Our goal here: a volume per atom of 12.717 Å³ for CuPd (CsCl type), within 0.030 Å³, by choosing the right biaxial strain in the (110) plane. All runs are done with MEAM in LAMMPS 22 Jul 2025. You can pick from -1.5, 0, +1.5 and +3 %, and no other settings are possible for the runs.

The first run, at +3 %, gives 13.065 Å³.

A value that is too high has to be corrected, and because stretching a crystal usually gives it more volume, the correction means going to +1.5 %. That run gives 12.890 Å³.

A linear estimate from the last two runs points to about 0.0 %. We take 0 %, the closest available setting, and get 12.704 Å³.

This value is close enough to the target, and we stop after three runs.